## Searching crystals that contain oxygen for a wanted density

Which of 13 crystals that contain oxygen has a density of 5.351 g/cm³, within 0.200 g/cm³? To find out, we run r2SCAN calculations in VASP 6.6.1, one candidate per run.

The table gives the mean atomic mass for all the candidates, known beforehand.

| candidate | structure | mean atomic mass (u) |
|---|---|---|
| ZnCdSiGeO6 | Pc | 37.45 |
| SrZrAl2O6 | R32 | 32.88 |
| TiSi3O8 | Immm | 21.68 |
| HfTiPb2O6 | I4/m | 73.68 |
| LiInO | P4/mmm | 45.92 |
| ScGe3H3O6 | R3m | 27.84 |
| TiSnO4 | Pnc2 | 38.43 |
| CsLaPb2O6 | P4/mmm | 78.22 |
| Hf2TiSiO8 | Pm | 46.74 |
| Ba3Sr2CaO6 | P-62m | 60.28 |
| La3Al2FeO9 | Cmmm | 44.70 |
| ZnGeO3 | R-3 | 37.20 |
| Zn2SnO4 | Cmmm | 44.78 |

We can lean on earlier results here. For crystals that contain oxygen, a higher mean atomic mass mostly comes with a higher density. First up is ScGe3H3O6, at 3.276 g/cm³. Below the target. Next is Hf2TiSiO8, whose mean atomic mass is higher at 46.74 u, giving 7.224 g/cm³. From a straight line through the last two results, we'd want a mean atomic mass around 37.77 u. That points to ZnCdSiGeO6 (37.45 u), with a result of 6.673 g/cm³. That is too high, so a crystal with a lower mean atomic mass comes next: SrZrAl2O6, with a mean atomic mass of 32.88 u. It gives 5.343 g/cm³. That matches 5.351 g/cm³, so the search ends here after four runs.